InAs (zinc blende), transverse speed of sound. Want 1.888 km/s, within 0.040 km/s. Will scan share of As replaced by P. GFN1-xTB calculations in tblite 0.8.0. We can compute at 0, 25, 50, 75 and 100 % and at no other settings.

At 100 % the value is 2.359 km/s. The first run used the setting at one end of the range. Its value was too high. Only settings on one side are left, so 75 % is next. It gives 2.123 km/s. A line through the last two points hits the target near 50 %. Closest option is 50 %. Got 1.898 km/s. That is within the tolerance. We stop here.